Calculations with r2SCAN in the unnamed code determine at which share of Si replaced by Hf the lattice parameter a of SiO2 (rutile) reaches 4.35 Å, to within 0.03 Å. No setting other than 0, 25, 50, 75 and 100 % can be run.

Starting at 75 %, the value is 4.68 Å. Above the target, and with one run the way to go is unclear. The run at 25 % gives 4.37 Å. This matches the target within the tolerance. The search ends here, after two runs.